## Looking through crystals that contain vanadium for a given density of states near the Fermi level

The task is to find, among 13 crystals that contain vanadium, one with a density of states near the Fermi level of 0.358 states/eV per atom (within 0.020 states/eV per atom). Candidates are calculated one by one using optB88-vdW in VASP 6.6.1. The geometries used here had been relaxed with PBEsol first. For guidance, here is the known mean atomic mass of each candidate.

```
candidate,mean atomic mass (u)
NbVO4 (I-4m2),35
VCu2 (Immm),59
Zr2VRu3Si3 (Amm2),69
HfV3N4 (P4/mmm),48
HfTiV2Si4 (Pmmm),55
Ta2VC3 (Immm),75
NbVN2 (P3m1),43
VSbO4 (I-4m2),39
Hf2V3N5 (R-3m),58
LaYV2O6 (P-3m1),43
V2CoNiSi2 (P-4m2),46
VNF (Cmmm),28
SrVPb2 (I4/mmm),138
```

We can use a trend seen before in crystals that contain vanadium: a higher mean atomic mass mostly comes with a higher density of states near the Fermi level. It points to the next candidate.

The first candidate is SrVPb2. Its density of states near the Fermi level comes out at 0.954 states/eV per atom. That is too high, so next is a crystal with a lower mean atomic mass. This is VCu2, at 59 u, and it gives 0.718 states/eV per atom. Since the result is too high, we turn to NbVO4, which has a lower mean atomic mass (35 u). It gives 0.553 states/eV per atom. The result is too high. We move to VNF, whose mean atomic mass is lower at 28 u, and get 0.372 states/eV per atom. This crystal meets the target, and we stop.